We look for a crystal with a minimum direct gap of 1.965 eV, within 0.100 eV, among 16 crystals that contain aluminium, calculating one candidate after another with revTPSS in VASP 6.6.1. Each structure had first been relaxed with PBE, a separate method from that used for the calculations themselves.

Each candidate comes with a known mean atomic mass, listed here:

| candidate | mean atomic mass (u) |
|---|---|
| LaAlO3 (I4/mcm) | 42.78 |
| AlBiO4 (P3_121) | 49.99 |
| AlGaSbP (Pm) | 62.36 |
| AlIn2AsP2 (P3m1) | 65.58 |
| ScAl2InO6 (R3) | 30.97 |
| AlGa3O6 (R3) | 33.21 |
| Al4GaSb5 (R3m) | 78.65 |
| Al3As2P (P3m1) | 43.63 |
| Al3Ga2AsP4 (R3m) | 41.92 |
| Al2GaBN4 (P3m1) | 23.82 |
| AlGa2Sb3 (Imm2) | 88.62 |
| AlGaBP3 (C222_1) | 33.41 |
| TaAlO4 (P-4m2) | 45.32 |
| AlGaSbAs (Pm) | 73.35 |
| Y2AlIn2N5 (Imm2) | 50.45 |
| SrTiAl2O6 (Imm2) | 28.54 |

Previous results for crystals that contain aluminium suggest a useful rule: where the mean atomic mass is higher, the minimum direct gap is mostly smaller. The search makes use of this.

For AlIn2AsP2, the first crystal calculated, the minimum direct gap is 0.650 eV.

The last result is too low. Going to a lower mean atomic mass means TaAlO4, with 45.32 u, and its result is 3.027 eV.

A straight line through the last two results puts the target at a mean atomic mass of about 54.37 u. The nearest of the remaining candidates is Y2AlIn2N5, at 50.45 u, and it gives 1.443 eV.

From the last two results, the linear estimate is a mean atomic mass of about 48.76 u. AlBiO4 comes nearest among those not yet tried, with 49.99 u, and gives 1.451 eV.

That brings the search to a close, empty-handed. Both the rule used to pick candidates and the results in hand indicate that the crystal sought would have a mean atomic mass in the range from 45.32 u to 49.99 u. There is, though, no candidate yet to be tried within that range. Across all four runs, the nearest figure was 1.451 eV, for AlBiO4.